**Adjustment of the mean nearest-neighbour distance of ZrHfTe2Se2 (single layer) by variation of biaxial strain in its plane**

The aim is to find the biaxial strain in its plane at which the mean nearest-neighbour distance of ZrHfTe2Se2 (single layer) reaches 2.776 Å, within 0.002 Å. This is determined by calculations with PBE in CP2K 2026.2. Calculations are available only at -1.5, 0, +1.5 and +3 %.

At -1.5 %, the first calculation yielded 2.747 Å. As the result is too low and stretching a crystal usually moves its atoms apart, the search was moved accordingly. With 0 %, 2.758 Å was obtained.

A linear estimate from the last two results places the target near +2.5 %. The closest available setting is +3 %, which gave 2.781 Å. Since the target is bracketed by the runs at 0 % and +3 %, the next run was placed at +1.5 %, giving 2.769 Å. Neither +1.5 % nor +3 % gives a result within the tolerance of the target, although 2.776 Å lies between the two. No further settings are available between them. The best result is 2.781 Å, obtained with +3 %, and the target corresponds to about +2.4 % on a straight line between the two results.

For reference, the runs described above are tabulated below in order of execution.

```
strain (%)	mean nearest-neighbour distance (Å)
-1.5	2.747
0	2.758
3	2.781
1.5	2.769
```